Using PBE in VASP, we look for the thickness of a film with (001) faces at which the mean nearest-neighbour distance of WSi2 (I4/mmm) equals 2.583 Å to within 0.002 Å. Keep in mind that calculations are available only at 3.9, 7.8, 11.7 and 15.6 Å, so the answer has to be one of these settings.

A first run at 11.7 Å gives 2.574 Å. The value is below the target. With only one point we cannot yet tell the direction, so we try 15.6 Å, which gives 2.582 Å. That is close enough to the target of 2.583 Å, and the search ends after two runs.